The question here is what share of Nb replaced by Fe brings the volume per atom of Nb (bcc) to 16.08 Å³, to within 0.30 Å³. Calculations with PBE in VASP 6.6.1 answer it. Calculations were possible at 0, 25, 50, 75 and 100 %, and at no other settings.

The first calculation, at 100 %, gives 11.32 Å³. The value from the first run is too low, and that run used the end setting of the range. So the only settings worth trying are on the opposite side. With 75 % the result is 12.80 Å³.

The last two runs, joined by a straight line, hit the target at roughly 20 %. 25 % is the nearest setting I can use, and it gives 15.97 Å³. This one is inside the tolerance, and the search ends with three runs.